## Screening of crystals that contain phosphorus for a chosen density of states near the Fermi level

This section looks among 10 crystals that contain phosphorus for one whose density of states near the Fermi level lies within 0.01 states/eV per atom of 0.38 states/eV per atom. Each candidate was calculated in turn with PBEsol in the unnamed plane-wave code. I list below the volume per atom of the candidates, as known from earlier calculations.

```
candidate  structure  volume per atom (Å³)
Ga2SbP           R3m                24.189
GaP        rock salt                16.485
LaNiPO        P4/nmm                16.041
In2BP3          P3m1                20.592
La2PO2        I4/mmm                20.108
CaCu2P2       I4/mmm                15.145
Ga3SbAsP        P3m1                23.673
Al2SbP          R-3m                19.267
ScBP2          P-3m1                14.705
HfTiPC        P4/mmm                13.960
```

The choice was guided by earlier results for crystals that contain phosphorus, in which a larger volume per atom mostly came with a lower density of states near the Fermi level. A first calculation for CaCu2P2 gave 0.34 states/eV per atom. With the result too low, a smaller volume per atom was called for, and HfTiPC (13.960 Å³) came next, giving 0.38 states/eV per atom. Its value matches the target of 0.38 states/eV per atom within the tolerance, so this is the crystal I was looking for.